The mean nearest-neighbour distance of Ni2AsP (C2/m) as a function of pressure

A series of PBEsol calculations in SIESTA 5.4.2 was undertaken to establish the pressure at which the mean nearest-neighbour distance of Ni2AsP (C2/m) lies within 0.0010 Å of 2.2742 Å. Only the settings 0, 2, 4, 6 and 8 GPa are open to calculation in the present work.

The initial run was made at 0 GPa and produced 2.2931 Å. The value obtained so far is too high. Since pressure usually brings the atoms closer together, the next run was made at 2 GPa, which gives 2.2872 Å.

A linear estimate from the last two results places the target at about 6.4 GPa. The run was made at 6 GPa, the closest setting available, and yielded 2.2749 Å. The search is therefore complete, having required three runs in total.

The runs described above are listed below in the order in which they were carried out.

```
pressure (GPa)  mean nearest-neighbour distance (Å)
0                                            2.2931
2                                            2.2872
6                                            2.2749
```